Calculations with PET-MAD-S 1.6, performed in UPET, are used to find the biaxial strain in its plane that brings the mean nearest-neighbour distance of SnSeS (single layer) to 2.642 Å within 0.002 Å. Runs can be carried out at -1.6, -0.8, 0, +0.8 and +1.6 % and at no other settings.

At 0 %, a value of 2.634 Å is obtained.

The last value was found to be too low. This points to the side of +0.8 %, because stretching a crystal usually moves its atoms apart, and a value of 2.642 Å was obtained with that setting. This is within the tolerance of the target, 2.642 Å, and the search was ended after two runs.